Which of 14 crystals that contain arsenic has a band gap of 1.215 eV, within 0.040 eV? We calculate the band gap one candidate at a time with HSE06@PBE in GPAW. Geometries were relaxed with PBE before the runs reported here. Each candidate's mean atomic mass is known beforehand and given below.

```
candidate	mean atomic mass (u)
Si2As2O (Cmc2_1)	44.4
AlGa4Sb3AsP (P1)	77.7
Li4Zn4AsP3 (P-43m)	38.1
Al2SbAs (Cm)	62.7
AlBSbAs (R3m)	58.6
ZnSiAs2 (I-42d)	60.8
AlGa3As3P (Cm)	61.5
Al2SbAs (Pmn2_1)	62.7
K2NaAlAsP (Ima2)	39.0
Ga2In3As2P3 (Imm2)	72.7
Ga3AlAs4 (P-43m)	67.0
Na2LiGaAs2 (Cmce)	45.4
Al6SbAs4P (Cm)	51.2
AlGa7As8 (Cm)	69.7
```

The choice is guided by earlier results for crystals that contain arsenic: where the mean atomic mass is higher, the band gap is mostly smaller.

First up is AlBSbAs: 1.313 eV.

Above target, so we choose a higher mean atomic mass. AlGa3As3P (61.5 u) gives 1.412 eV.

Contrary to the rule of thumb, AlGa3As3P moved further from the target. Mean atomic mass alone does not decide the outcome, and we carry on. With the result too high, we turn to Ga3AlAs4, which has a higher mean atomic mass (67.0 u). Result: 1.231 eV.

That matches the target of 1.215 eV, and the search among crystals stops here.